We determine the biaxial strain in the (001) plane at which ZnHg3TeSe2S (Pm) has a strain normal to the plane of 1.726 %. The tolerance is 0.200 %. Calculations use PBEsol as implemented in Quantum ESPRESSO 7.5. Calculations are available only at -2, -1, +1 and +2 %.

Our first run uses -1 % and returns 0.918 %. The current result is too low. It is known that a crystal that is stretched in a plane usually gets thinner across it. This points to -2 %, which yields 1.746 %. The search is complete after two runs, as this result lies within the tolerance. An interpolation between the runs places exactly 1.726 % near -1.98 %.